Aim: find the biaxial strain in the (001) plane at which LaAsTe (Pnma) has a volume per atom of 30.18 Å³, within 0.07 Å³. The runs use PBE in VASP. We can run at 0, +1.2, +2.4 and +3.6 % and at no other settings.

The first run, at 0 %, gives 28.82 Å³. Because stretching a crystal usually gives it more volume, and the current value is too low, +2.4 % is the setting to try next. It gives 29.71 Å³.

The last two runs, joined by a straight line, point to roughly +3.7 %. Running at +3.6 %, the nearest available, gives 30.16 Å³. That is within the tolerance of the target, so the search stops here after three runs.